The goal is a density of 9.810 g/cm³ for Ni3Pd (Cmmm), within 0.040 g/cm³. The setting varied is the pressure. Calculations use PET-OMat-S in UPET. Only the settings 0, 4, 8 and 16 GPa are available for runs.

At 0 GPa, the first run gives 9.608 g/cm³. The current value is too low. It is known that pressure raises the density. The search therefore moves to 4 GPa, which gives 9.810 g/cm³. The target of 9.810 g/cm³ is reached within the tolerance. The search stops after two runs.